The question in this part is which of 16 films with (110) faces that contain cobalt has a net spin moment per atom of 2.299 μB, within 0.090 μB, where the net spin moment per atom is calculated for one candidate at a time with PBEsol in the unnamed code. The mean nearest-neighbour distance of each candidate is already known from earlier calculations and is listed in the table below.

```
candidate           crystal structure                     film  mean nearest-neighbour distance (Å)
Co2NiMo2(110)                  I4/mmm                    5.5 Å                                 2.46
MnCo2Si(110)                  Heusler                    7.9 Å                                 2.35
FeCoB(110)                       Fmmm                    3.5 Å                                 1.96
MnAlGaCo(110)                       –   8 Å, Ga at the surface                                 2.44
Fe3Co5Pt2(110)                      –  10 Å, Pt at the surface                                 2.39
AlFe2Co(110)                        –   8 Å, Co at the surface                                 2.40
FeCo(110)                   CsCl type                    4.0 Å                                 2.33
Al2CoAg(110)                   P4/mmm                    8.1 Å                                 2.49
VAlCo2(110)                   Heusler                    8.0 Å                                 2.36
Al2CoCu(110)                        –  10 Å, Al at the surface                                 2.44
MnCo3(110)                     P4/mmm                    3.9 Å                                 2.34
Fe5Co2Ni3(110)                   P2/m                    4.3 Å                                 2.38
TaAlCo2(110)                  Heusler                    4.2 Å                                 2.40
Fe5CoNi4(110)                    P2/m                    4.3 Å                                 2.35
MnCo2Ni2CuPt2(110)                  –   8 Å, Cu at the surface                                 2.46
Ti2Co(110)                     I4/mmm                   10.4 Å                                 2.45
```

Earlier results for films with (110) faces that contain cobalt show that those with a larger mean nearest-neighbour distance mostly have a smaller net spin moment per atom, and this trend was used to guide the choice of candidates.

The first candidate is MnCo2Si(110), whose net spin moment per atom comes out as 1.094 μB.

Since the result is too low, I chose a crystal with a smaller mean nearest-neighbour distance next, namely FeCo(110) (2.33 Å), and it gives 2.236 μB.

As this falls within the allowed deviation from 2.299 μB, this crystal is the one that was sought, and the search stopped here.